# A search over strain along [0001] under uniaxial stress for a target density of Pd4Pt (R-3m)

The question here is which strain along [0001] under uniaxial stress gives Pd4Pt (R-3m) a density of 13.939 g/cm³, within 0.007 g/cm³. We calculate the density with EAM, using LAMMPS. For this question, the available settings are -1, 0, +1 and +2 %, and we cannot compute any values in between.

We begin with a run at 0 %, which gives 14.037 g/cm³. So far the result is too high. We know that stretching a crystal usually lowers its density. This points to +1 %, which yields 13.988 g/cm³. We fit a straight line to the last two runs and find the target at roughly +2.0 %. Running at +2 %, the nearest available setting, gives 13.934 g/cm³. This lies within the tolerance of the target, so the search ends after three runs.